Screening of crystals that contain magnesium for a target Debye temperature

Sought: which of 8 crystals that contain magnesium has a Debye temperature of 368.5 K, within 6.0 K. The Debye temperature is calculated with PBEsol in GPAW, one candidate at a time. The mean atomic mass of each candidate is already known and is listed below.

\begin{tabular}{lrr}
\hline
candidate & structure & mean atomic mass (u) \\
\hline
MgAg & CsCl type & 66 \\
MgZnCd2O4 & P3m1 & 47 \\
LaMg2TaO6 & R-3 & 46 \\
Mg3Sb2 & P-3m1 & 63 \\
MgZn2Se3 & I-4m2 & 65 \\
MgAlSe2I & P2/m & 67 \\
MgZnSe2 & R3m & 62 \\
MgCd2SeS2 & P3m1 & 65 \\
\hline
\end{tabular}

The choice was guided by earlier results for crystals that contain magnesium: where the mean atomic mass is higher, the Debye temperature is mostly lower.

The first candidate is MgAlSe2I, with a Debye temperature of 226.7 K. Too low. Next comes MgZnCd2O4, whose mean atomic mass is lower (47 u). Result: 311.1 K. The value lies below the target. A lower mean atomic mass is therefore sought, and LaMg2TaO6, at 46 u, gives 514.1 K. Result of the search: no match. The mean atomic mass of the wanted crystal is bounded by the results so far and by the search rule to the range from 46 u to 47 u. The untried candidates include no crystal in this range. The closest value, 311.1 K, was obtained for MgZnCd2O4.